For Si3Ge2SnC2 (Pmm2), we look for the strain along [010] under uniaxial stress that brings the uniaxial stress to 1.173 GPa, allowing a deviation of 0.200 GPa, and we do so by running PBEsol calculations in VASP. In answering this, we are restricted to the settings at which a run can be made, namely -1.5, -0.75, +0.75 and +1.5 %.

Our first run is made at -1.5 % and returns -2.151 GPa.

To correct a value that is too low, we use the fact that more stretching needs more tensile stress. It points to -0.75 % as the next setting, for which we find -1.039 GPa.

A straight line through the last two runs reaches the target at about +0.74 %. The nearest available setting is +0.75 %, which gives 1.045 GPa.

That falls within the tolerance, so no further runs are needed, and the search is complete after three runs.